Sought is the strain along [110] under uniaxial stress at which BeSe (zinc blende) has a minimum optical phonon frequency of 492 cm⁻¹, within 1 cm⁻¹. Calculations with PBEsol in Quantum ESPRESSO are used. The settings available for runs are limited to -2, -1, +1 and +2 %.

A first run is made at -2 %, giving 511 cm⁻¹. The opening run at the outermost setting gave too high a value. The search was accordingly continued on the only side left, with +1 %, for which 501 cm⁻¹ was obtained. Not far enough yet. The next run is made further on, at +2 %, and gives 492 cm⁻¹. This result lies within the tolerance of the target value, so no further runs were made.

The table below gives every run described above, in the sequence in which the runs were carried out.

<table>
<tr><th>strain (%)</th><th>min. optical phonon at Γ (cm⁻¹)</th></tr>
<tr><td>-2</td><td>511</td></tr>
<tr><td>1</td><td>501</td></tr>
<tr><td>2</td><td>492</td></tr>
</table>